Choosing among crystals that contain mercury by maximum zone-centre phonon frequency without LO shift

The task is to find, among 11 crystals that contain mercury, one with a maximum zone-centre phonon frequency without LO shift of 247.8 cm⁻¹ within 10.0 cm⁻¹. Candidates are calculated one after another using PBE in VASP 6.6.1. Earlier calculations give the mean nearest-neighbour distance of each candidate, as listed in the table below.

| candidate | structure | mean nearest-neighbour distance (Å) |
|---|---|---|
| CaZn2HgS4 | P3m1 | 2.451 |
| AgHgO | half-Heusler | 2.563 |
| HgAs2O6 | P-31m | 1.930 |
| HgS | P3_221 | 2.382 |
| Mg3HgS4 | P3m1 | 2.483 |
| HgPbSeS | Pmm2 | 2.742 |
| CdHgTeS | R3m | 2.657 |
| MgHgF4 | Cmmm | 2.074 |
| CdFe2Hg | Heusler | 2.790 |
| CdHgTeSe | Pmm2 | 2.756 |
| Hg4TeSe2S | P3m1 | 2.694 |

In earlier results for crystals that contain mercury, crystals with a larger mean nearest-neighbour distance have usually had a lower maximum zone-centre phonon frequency without LO shift. The search makes use of this trend.

Our first candidate, CaZn2HgS4, gives 345.2 cm⁻¹. The result is above the target, so we move to a crystal with a larger mean nearest-neighbour distance. We choose CdHgTeS (2.657 Å), which gives 241.2 cm⁻¹. That matches the target of 247.8 cm⁻¹ within the tolerance, and the search is complete after two runs.